Which of 9 crystals that contain silver has a maximum atomic spin moment of 1.650 μB, within 0.050 μB? The maximum atomic spin moment is calculated with LDA in GPAW, one candidate at a time. For each candidate, the volume per atom is known from earlier calculations:

```
candidate         volume per atom (Å³)
NiAg (WC type)                   13.11
CrAgTeSe (R3m)                   21.44
CoAg (NiAs type)                 13.24
Co2CuAg (Pmm2)                   11.92
Co4Cu3Ag (P-6m2)                 11.21
GaFeAg2Te4 (I-4)                 27.38
Co4CuAg3 (P-6m2)                 12.61
VGaAg2Te4 (I-4)                  28.37
MnNiAg2 (P4/mmm)                 13.91
```

The search draws on a trend seen earlier for crystals that contain silver: a larger volume per atom mostly comes with a larger maximum atomic spin moment.

For NiAg, the first candidate, the maximum atomic spin moment comes out at 0.121 μB. Below target, so the search moves to CrAgTeSe, with a larger volume per atom (21.44 Å³), and obtains 2.680 μB. Since the value is above the target, the next candidate has a smaller volume per atom: MnNiAg2 at 13.91 Å³, giving 3.563 μB. For MnNiAg2, the rule of thumb fails: the result moved away from the target. The volume per atom alone does not settle the matter, so the search goes on. To bring the value down, CoAg is chosen for its smaller volume per atom of 13.24 Å³. It yields 1.616 μB. This is the crystal the search was looking for.